# Adjustment of the share of O replaced by N to reach a chosen lattice parameter c for ZnO (wurtzite)

At what share of O replaced by N does the lattice parameter c of ZnO (wurtzite) reach 5.32 Å, to within 0.01 Å? This is answered with a series of PBEsol calculations in VASP. The workflow supports runs at the following settings only: 0, 5.56, 12.5 and 25 %.

We start at 12.5 %, which gives 5.25 Å.

Since the value is too low and one run gives no sense of direction, 25 % is tried next. The result is 5.32 Å.

With this value inside the tolerance, the workflow finishes.